Candidate search by band gap across crystals of space group I-4

Question: which of 10 crystals of space group I-4 has a band gap of 1.881 eV, within 0.100 eV? The band gap is calculated for one candidate at a time with MS2 in GPAW. All geometries come from an earlier relaxation with PBE. Known values of mean atomic mass for all candidates are given in the following table.

```
candidate   mean atomic mass (u)
Al2GaBN4                      24
AlGaAg2Te4                   103
K2HgSiSe4                     78
AlPO4                         20
ZrHfGe2O8                     45
SiGeO4                        27
GaPO4                         27
K2CdSiSe4                     67
ZrHfSi2O8                     38
LuYV2O8                       41
```

As earlier results for crystals of space group I-4 show, a higher mean atomic mass usually means a smaller band gap. Candidates are chosen with this in mind. Run 1: AlPO4, with 6.088 eV. The value is above target. A higher mean atomic mass should help, so K2HgSiSe4 (mean atomic mass 78 u) was run next and gives 1.837 eV. This is the crystal the search was looking for, so it ends here.